**Search among crystals that contain antimony for a target mean nearest-neighbour distance**

Target: a mean nearest-neighbour distance of 2.70 Å, within 0.02 Å. Candidates: 11 crystals that contain antimony. Each is calculated in turn with PBE+D3(BJ) in VASP. The mean atomic mass of each candidate is already known:

\begin{tabular}{lr}
\hline
candidate & mean atomic mass (u) \\
\hline
CuSbI2F2 (P4mm) & 79.52 \\
Sb3AsP4 (P1) & 70.51 \\
GaSbTe2S (R3m) & 95.75 \\
ScBi2SbTe3S3 (Cm) & 106.37 \\
Sb2Te3 (C2/c) & 125.26 \\
Bi3SbS4Br4 (Pm) & 99.71 \\
In2Sb2Te3S3 (Cm) & 95.21 \\
BiSb3Te4SeS (Cm) & 119.57 \\
AlB5Sb6 (Amm2) & 67.63 \\
Sc3B5Sb8 (P3m1) & 72.69 \\
BiSbSe2 (P3m1) & 122.17 \\
\hline
\end{tabular}

The choice follows a trend seen in earlier results for crystals that contain antimony. There, a higher mean atomic mass mostly means a larger mean nearest-neighbour distance. The first candidate is ScBi2SbTe3S3. Its mean nearest-neighbour distance is 2.76 Å. Too high. Next is a crystal with a lower mean atomic mass, Bi3SbS4Br4 at 99.71 u. Result: 2.74 Å. A straight line through the last two results puts the target at a mean atomic mass of about 86.39 u. Of the candidates left, CuSbI2F2 comes nearest, with 79.52 u. It gives 2.43 Å. The last two results, joined by a straight line, point to a mean atomic mass of about 97.10 u. GaSbTe2S, at 95.75 u, is the closest left. It gives 2.77 Å. By a straight line through the two latest results, the target lies near a mean atomic mass of 92.41 u. In2Sb2Te3S3 is closest among the rest, at 95.21 u, and gives 2.71 Å. This is the crystal searched for. The search ends.